# Finding the share of Pd replaced by Ru at which Pd (fcc) attains a target volume per atom

This section determines the share of Pd replaced by Ru at which Pd (fcc) has a volume per atom of 14.56 Å³, to within 0.06 Å³, using PET-OMAD-S calculations in UPET 0.3.1. I could run the calculations only at the following settings: 0, 25, 50, 75 and 100 %.

The first run, at 50 %, gave 13.90 Å³.

As the result was below the target and its direction of change was not yet known, I tried 0 % next and obtained 14.54 Å³. This falls within the tolerance, and the search was complete.